**Finding the pressure that gives FeNi (P4/mmm) the wanted maximum atomic spin moment**

We want to find the pressure that brings the maximum atomic spin moment of FeNi (P4/mmm) to 3.04 μB, within 0.01 μB. The maximum atomic spin moment is calculated with r2SCAN, using Quantum ESPRESSO 7.5. Structural relaxation was done in advance with PBE, and these calculations start from the relaxed structures. Calculations can be run only at the following settings: 0, 5, 10 and 20 GPa.

Starting at 0 GPa, the calculation gives 3.10 μB. The starting setting sat at the edge of what is available, and the value it produced is too high. That leaves only settings on one side. Running 5 GPa next gives 3.07 μB. From the last two runs, a linear estimate places the target near 10.0 GPa. The run at 10 GPa, the nearest available setting, gives 3.04 μB. That result is close enough to 3.04 μB, and the search stops.

The runs discussed so far are summarized below, in the sequence in which they were performed.

| pressure (GPa) | max. spin moment of an atom (μB) |
|---|---|
| 0 | 3.10 |
| 5 | 3.07 |
| 10 | 3.04 |